The question was which of 12 films with (010) faces had an ionisation energy of 4.678 eV, within 0.100 eV. The ionisation energy was calculated for one candidate at a time with HSE06@PBE in GPAW 26.7.0. Prior to these calculations, PBE had been used to relax the crystal structures. The band gap of each candidate was already known from earlier calculations and is listed below.

```
candidate             crystal structure                     film  band gap (eV)
AlInO3(010)                          Cc                    9.2 Å          3.681
RbAlO2(010)                      Pna2_1                   11.9 Å          4.383
Ge3TeSeS(010)                        Cm                    4.0 Å          1.524
Al5Ga5In5Sb6As9(010)                  –  10 Å, Sb at the surface          0.865
Mg2ZnO3(010)                       C2/m                    4.5 Å          2.485
Ga3AlN4(010)                         Cm                    8.0 Å          3.052
Ge2SnTe2Se(010)                      Cm                    4.2 Å          1.184
Ga3AlAs4(010)                        Cm                    8.2 Å          1.712
SiGeO4(010)                        Cmmm                   15.5 Å          3.844
GaInAsP(010)                         Cm                    8.3 Å          1.749
AlGa2As2P(010)                     Imm2                    8.0 Å          1.797
Ga4As3P(010)                         Cm                   10.1 Å          1.484
```

Earlier results for films with (010) faces showed that those with a larger band gap mostly had a higher ionisation energy, and this guided the choice of candidates.

1. For the first candidate, RbAlO2(010), the calculation gave an ionisation energy of 5.842 eV.
2. As the result lay above the target, Ga3AlN4(010) was taken next for its smaller band gap of 3.052 eV, and it gave 6.619 eV.
3. Against the rule of thumb, the result for Ga3AlN4(010) lay further from the target than before. The band gap therefore did not account for everything, and the search proceeded. Since the result was too high, the next candidate was chosen with a smaller band gap. This was Ge2SnTe2Se(010) (1.184 eV), which gave 4.855 eV.
4. Based on a linear estimate from the last two results, the target corresponded to a band gap of about 0.997 eV. Next came Al5Ga5In5Sb6As9(010), the nearest remaining candidate (0.865 eV), which gave 4.696 eV.

This was the crystal that had been sought, and the search ended there.